Which share of Zn replaced by Hg gives ZnSe (zinc blende) a transverse speed of sound of 1.97 km/s, within 0.04 km/s? We address this with PET-OMAD-S calculations in UPET. Calculations are available only at 0, 25, 50 and 75 %.

We start at 75 %. This gives 1.50 km/s. The opening run, at an extreme setting, returns too low a value. This leaves settings on one side only. With 25 %, the result is 1.97 km/s. The target is met at 25 %, with 1.97 km/s. The search used two runs in total.